Which of these 11 crystals that contain germanium comes to a minimum direct gap of 2.8 eV, within 0.1 eV? Each is calculated in turn with r2SCAN+rVV10 using VASP.

Known from earlier work, the volume per atom of each candidate is shown below.

| candidate | structure | volume per atom (Å³) |
|---|---|---|
| GeC | R3m | 12.028 |
| Ge2Sb2Se5 | P-3m1 | 24.899 |
| Ge4Te3Se | Pmc2_1 | 26.303 |
| Ge3Te2Se | P3m1 | 25.648 |
| ScGeSbS4 | R3m | 22.454 |
| GeSnO4 | Cmmm | 10.669 |
| Lu2Ge2O5 | P-3m1 | 13.938 |
| Ge2Sb4Te7Se | Pm | 30.651 |
| CaGeO3 | cubic perovskite | 10.376 |
| Ca3GeO | Pm-3m | 20.800 |
| Sc2Ge2O5 | P-3m1 | 12.855 |

For crystals that contain germanium, previous calculations show a trend: as the volume per atom rises, the minimum direct gap mostly falls. A larger volume per atom therefore suggests a smaller minimum direct gap. The calculation for Sc2Ge2O5, the first candidate, gives 1.1 eV. This is too low, so a crystal with a smaller volume per atom is next: CaGeO3, with 10.376 Å³. It gives 2.8 eV. This result lies within the tolerance, which identifies the crystal being searched for.